**Finding the biaxial strain in the (001) plane that gives TaNbN2 (C2/m) a target strain normal to the plane**

We look for the biaxial strain in the (001) plane at which TaNbN2 (C2/m) has a strain normal to the plane of 1.125 %, within 0.200 %, and run PBE calculations in CP2K to find it. A run is possible at -3, -1.5, +1.5 and +3 %, and at no setting in between or beyond.

We start at -3 % and obtain 2.074 %. The value so far is too high. Since a crystal that is stretched in a plane usually gets thinner across it, the search moves to -1.5 %, which gives 0.993 %. This lies within the tolerance, so the search stops. An interpolation between the runs places the exact value of 1.125 % near -1.68 %.